**Fe2TeS6 (P4_2/mnm): setting the density by changing the pressure**

At which pressure does the density of Fe2TeS6 (P4_2/mnm) reach 4.231 g/cm³, within 0.090 g/cm³? Calculations with r2SCAN in VASP answer this. Only the values 0, 5, 10, 15 and 20 GPa can be sampled in the calculations.

We start at 0 GPa. The result is 4.066 g/cm³. The value so far is too low. We know that pressure raises the density. The next run therefore used 5 GPa. It gave 4.516 g/cm³. No setting meets the target. The settings 0 GPa and 5 GPa are neighbours, and the target of 4.231 g/cm³ lies between their results. Neither result is within the tolerance. The closest is 0 GPa, with 4.066 g/cm³. A straight line between the two results reaches the target at about 1.8 GPa.